Which of 11 crystals of space group P6_3/mmc has a maximum zone-centre phonon frequency without LO shift of 301.21 cm⁻¹, within 8.00 cm⁻¹? The maximum zone-centre phonon frequency without LO shift is calculated with rev-vdW-DF2 in CP2K 2026.2, one candidate at a time.

For each candidate, the volume per atom from earlier calculations is as follows:

```
candidate  volume per atom (Å³)
TaSn                      27.85
WTe2                      26.55
MoSe2                     20.90
Ag                        17.52
GaC                       12.84
TaSe2                     22.54
WSe2                      20.97
WS2                       18.00
TiSn                      27.35
NbS2                      19.63
Ge                        24.21
```

For crystals of space group P6_3/mmc, earlier results show volume per atom and maximum zone-centre phonon frequency without LO shift mostly moving in opposite directions. A larger volume per atom therefore points to a lower maximum zone-centre phonon frequency without LO shift. Candidate one is WS2, at 431.67 cm⁻¹. Above the target. Next is TaSe2, whose volume per atom is larger at 22.54 Å³, giving 259.27 cm⁻¹. The last two results, joined by a straight line, place the target at a volume per atom of about 21.44 Å³. WSe2, at 20.97 Å³, is nearest and gives 300.38 cm⁻¹. The search ends here. This crystal meets the target of 301.21 cm⁻¹.